Among 10 films with (010) faces, we looked for one with an ionisation energy of 5.370 eV, within 0.030 eV. The ionisation energy was calculated with PBE in Quantum ESPRESSO 7.5, candidate by candidate. The mean nearest-neighbour distance of every candidate was already known from earlier calculations. Here they are.

```
candidate       crystal structure    film  mean nearest-neighbour distance (Å)
Y2O3(010)                    Pbcn  11.6 Å                                 2.21
ZnHg2Se2S(010)                 Cm   4.2 Å                                 2.41
TeO2(010)              P2_12_12_1  10.2 Å                                 1.89
GaInN2(010)                Pmc2_1  11.8 Å                                 2.00
Cs4RbF5(010)                 C2/m   4.3 Å                                 2.71
ZrHfO4(010)                P2_1/m   7.2 Å                                 2.02
AlGaInP3(010)                  Cm   6.0 Å                                 2.39
Y2ScNbO7(010)                  Cm  14.4 Å                                 1.97
GeSnO4(010)                P2_1/c   4.7 Å                                 1.89
Si2GeN4(010)               P2_1/m   7.5 Å                                 1.72
```

The choice followed earlier results for films with (010) faces. In these, the ionisation energy was mostly lower where the mean nearest-neighbour distance was larger.

The search began with Si2GeN4(010), which gave 5.827 eV. The result was above the target. We chose TeO2(010), whose mean nearest-neighbour distance was larger at 1.89 Å. It gave 5.817 eV. That was too high. So a crystal with a larger mean nearest-neighbour distance came next: ZrHfO4(010), with 2.02 Å. It gave 5.978 eV. The result for ZrHfO4(010) moved away from the target. This went against the rule of thumb. So mean nearest-neighbour distance was not all that counted. The search went on. Since the result is too high, the next candidate has a larger mean nearest-neighbour distance. I chose Y2O3(010) (2.21 Å), which gives 5.352 eV. This was the one. It met the target of 5.370 eV, and the search ended after four runs.